## A prescribed volume per atom for Si3N4 (P6_3/m) and the pressure required to reach it

The pressure at which the volume per atom of Si3N4 (P6_3/m) attains 9.948 Å³, to within 0.040 Å³, is to be determined. For this purpose, calculations are carried out with RPBE using Quantum ESPRESSO. The settings open to calculation are restricted to 0, 5, 10 and 20 GPa.

The search is begun at 0 GPa, where 10.707 Å³ is obtained. Because the current result is too high and pressure lowers the volume per atom, the search proceeds to 10 GPa. The value found there is 10.282 Å³. If the last two runs are joined by a straight line, the target is reached at about 17.9 GPa. The nearest setting that can be used is 20 GPa, where the value is 9.926 Å³. With this result the target of 9.948 Å³ is reached within the tolerance, and the search is ended.